# Searching crystals of four elements for a target band gap

We look for a crystal among 8 crystals of four elements whose band gap is 5.014 eV, to within 0.200 eV. Each candidate is calculated separately with HSE06, using VASP 6.6.1. The crystal structures had been relaxed with PBE before these calculations. Each candidate is listed below with its mean atomic mass, which is known in advance.

| candidate | structure | mean atomic mass (u) |
|---|---|---|
| Y2ScNbO7 | Cm | 38.88 |
| Li2ScAlO4 | P-3m1 | 18.73 |
| TiPbSO2 | P4/mmm | 63.83 |
| AlGaFe2F10 | C2/m | 28.46 |
| K2SnPbCl6 | P4/mmm | 61.68 |
| Al3In2BN6 | P3m1 | 33.79 |
| Ba2CaPbO | P4/mmm | 107.59 |
| Y2TaNbO8 | P2 | 48.30 |

Previous results for crystals of four elements suggest a rule we can use here: a higher mean atomic mass mostly comes with a smaller band gap. We pick candidates accordingly.

1. The first candidate is TiPbSO2. Its band gap comes out as 0.871 eV.
2. We are below the target and go to a lower mean atomic mass: the calculation for Li2ScAlO4, with a mean atomic mass of 18.73 u, yields 5.000 eV.

This value matches the target of 5.014 eV, so the crystal is the one sought, and we stop here.